Our aim was to locate the biaxial strain in the (0001) plane at which TiCrAlC (P-3m1) has a mean nearest-neighbour distance of 2.211 Å, allowing a deviation of 0.001 Å, and we did this through a series of PBE calculations in GPAW. Our runs are restricted to -2, -1, 0, +1 and +2 %, which means any answer must come from among these points.

The first run, at 0 %, gave 2.195 Å. Since stretching a crystal usually moves its atoms apart, and the value found so far was too low, the search shifted to +1 %, where the result was 2.202 Å. Drawing a straight line through the two most recent results puts the target near +2.3 %. We therefore chose +2 %, which is as close as the settings allow, and found 2.211 Å. That is close enough to the target of 2.211 Å, and no further runs were needed.